Finding the biaxial strain in the (0001) plane that gives GaIn3TeSe3 (P3m1) a target in-plane stress

At which biaxial strain in the (0001) plane does the in-plane stress of GaIn3TeSe3 (P3m1) come to -0.83 GPa, within 0.20 GPa? Calculations with PBE+D3(BJ) in GPAW 26.7.0 answer the question. Runs exist only at the following settings: -2.4, -1.2, +1.2 and +2.4 %.

Starting at +2.4 %, the calculation gives 1.58 GPa. The current value is too high, and more stretching needs more tensile stress. The search therefore continues with +1.2 %, where it finds 0.79 GPa. Drawing a straight line through the last two results, we expect the target at about -1.3 %. The run at -1.2 %, the nearest option, yields -0.96 GPa. The target, -0.83 GPa, is reached within the tolerance, and the search stops.